This section finds the pressure that gives ZnGeO2 (C2/m) a minimum direct gap of 1.55 eV, within 0.01 eV. All runs used rev-vdW-DF2 as implemented in VASP. Only 0, 1.5, 3, 4.5 and 6 GPa are available as settings for the runs.

We started at 4.5 GPa. This gives 1.57 eV.

The value exceeds the target. A second run at 3 GPa gives 1.52 eV. The target of 1.55 eV lies between the results for 3 GPa and 4.5 GPa. These settings are neighbours. Neither result is within the tolerance, so the search ends without a match. The closest result, 1.57 eV, came from 4.5 GPa. Interpolating linearly between the two gives about 3.9 GPa.